Question: at which biaxial strain in its plane does the density of states near the Fermi level of VWS4 (single layer) reach 0.542 states/eV per atom, within 0.008 states/eV per atom? Answered with PBE calculations in VASP. Runs are limited to -3, -1.5, 0, +1.5 and +3 %.

The first run, at 0 %, gives 0.500 states/eV per atom. Below target. To find the direction, a second run at −3 %: 0.568 states/eV per atom. Drawing a straight line through the last two results gives about −1.9 %. −1.5 % is the nearest setting and yields 0.528 states/eV per atom. Neither −3 % nor −1.5 % gives a result within the tolerance, although the target of 0.542 states/eV per atom lies between them and no setting lies between the two. The nearer result comes from −1.5 %: 0.528 states/eV per atom. Interpolating linearly gives roughly −2.0 % for the setting that would hit the target.